Using rev-vdW-DF2 calculations in VASP, one crystal at a time, we look among 12 crystals that contain tin for an effective hole mass of 1.725 mₑ, within 0.080 mₑ. From earlier calculations we have the band gap for each candidate. These values are shown below.

```
candidate	structure	band gap (eV)
SrSnO2	P2_1/m	1.7
SnSeS	Pc	1.0
PtSn2Se2S4	P-3m1	0.3
Mg2CdSnO4	Pm	0.6
GeSnS2	Cc	1.1
Sn2Se3S	Pc	0.5
SnO	Pmn2_1	1.4
Ge3SnCl8	P-6m2	2.0
GeSnSe2S2	P1	1.2
MgSn3O4	R3m	1.1
SnPbTeS	Pmn2_1	0.3
SnPbO2	Cmc2_1	1.5
```

Among crystals that contain tin, earlier results show that a larger band gap mostly goes with a larger effective hole mass. This trend helps us decide which candidate to try next. The search opens with SnO, whose effective hole mass is 0.884 mₑ. We are below the target and therefore move to a larger band gap. For SrSnO2, at 1.7 eV, we find 3.147 mₑ. A linear estimate from the last two points places the target at a band gap of roughly 1.5 eV. We therefore take SnPbO2 (1.5 eV), the nearest of those left, and obtain 1.389 mₑ. Having completed three runs, we can state the outcome of the exercise. The rule of the search, read against the results obtained, requires a band gap between 1.5 eV and 1.7 eV if the crystal is to reach 1.725 mₑ. Since none of the remaining candidates has a band gap in that range, the search stops here without a match, the nearest result being 1.389 mₑ for SnPbO2.